## ZnSe (zinc blende): setting the mean nearest-neighbour distance by share of Zn replaced by Be

We want to know at what share of Zn replaced by Be the mean nearest-neighbour distance of ZnSe (zinc blende) comes to 2.2817 Å, give or take 0.0100 Å. To find out, we run LDA in VASP. Runs can only be done at the following settings: 0, 25, 50, 75 and 100 %.

The first setting is 0 %, which gives 2.4154 Å. The first run used the setting at one end of the range, and its result was already too high. That leaves only the settings on one side, so the next run uses 50 %, which gives 2.2747 Å. This value is close enough to the target, and we stop after two runs.